We looked for a crystal among 8 crystals of space group Cm whose estimated Vickers hardness is 16.92 GPa, within 0.06 GPa, calculating one candidate at a time using SevenNet-0+D3(BJ) in SevenNet. For reference, here is the formation energy of every candidate, taken from previous calculations.

<table>
<tr><th>candidate</th><th>formation energy (eV/atom)</th></tr>
<tr><td>Al4SbAs3</td><td>−0.340</td></tr>
<tr><td>AlIn6As6P</td><td>−0.208</td></tr>
<tr><td>Al2GaB3N6</td><td>−0.957</td></tr>
<tr><td>Al2In4AsPN4</td><td>−0.186</td></tr>
<tr><td>AlIn2AsN2</td><td>−0.165</td></tr>
<tr><td>AlGaInP3</td><td>−0.388</td></tr>
<tr><td>AlIn2PN2</td><td>−0.226</td></tr>
<tr><td>GaIn4Sb3As2</td><td>−0.093</td></tr>
</table>

Earlier results for crystals of space group Cm show that those with a higher formation energy mostly have a lower estimated Vickers hardness. This guides the choice of the next candidate.

The first candidate is Al2In4AsPN4, whose estimated Vickers hardness comes out at 3.87 GPa. Since the value is too low, the next candidate should have a lower formation energy. That is Al2GaB3N6, at −0.957 eV/atom, and it yields 16.96 GPa. That matches the target of 16.92 GPa, and the search ends with this crystal.